Aim: among 11 crystals of the NiAs type, find one with a mean nearest-neighbour distance of 2.042 Å, within 0.020 Å. Candidates are calculated one by one with SCAN in VASP.

Each candidate's mean atomic mass is already available:

```
candidate  mean atomic mass (u)
NiBi                      133.8
NbS                        62.5
NiS                        45.4
ZrN                        52.6
RuSi                       64.6
AlN                        20.5
NiAs                       66.8
MgSe                       51.6
NiSb                       90.2
PtTe                      161.3
MoN                        55.0
```

Earlier results for crystals of the NiAs type show that a higher mean atomic mass mostly goes with a larger mean nearest-neighbour distance. This guides the choice of the next candidate. For PtTe, calculated first, the result is 2.776 Å. A lower mean atomic mass should lower the result. Candidate NiS (45.4 u) gives 2.356 Å. Since the value is above the target, AlN follows, with its lower mean atomic mass of 20.5 u. It gives 2.030 Å. This crystal meets the target within tolerance, found after three runs. End of search.